Calculations in GPAW 26.7.0 with PBEsol give the effective hole mass of one candidate at a time. The search covers 8 crystals of two elements. The target is 0.53 mₑ, within 0.05 mₑ.

From earlier calculations, we already have the band gap for each candidate:

```
candidate  structure  band gap (eV)
Si3Ge7           R3m          0.322
Nb2O5           C2/c          2.570
Si3N4           P31c          4.521
Si11Ge          Pmm2          0.434
Si5Sn3         P-43m          0.433
Si9Sn            I-4          0.482
Si9Ge            I-4          0.458
SiGe            C2/c          0.430
```

The choice is guided by earlier results. In crystals of two elements, a larger band gap mostly comes with a larger effective hole mass.

Candidate one is SiGe. Its calculated effective hole mass is 0.15 mₑ. Too low. We move to a larger band gap and pick Si9Sn (0.482 eV). The result is 0.21 mₑ. This falls short. A larger band gap should help, so Nb2O5 is tried. Its band gap is 2.570 eV, its result 3.40 mₑ. After three runs, no match has turned up. The guiding rule, together with these results, places the wanted band gap between 0.482 eV and 2.570 eV. No candidate left to try lies inside that window. Of all the crystals computed, Si9Sn came nearest, with 0.21 mₑ.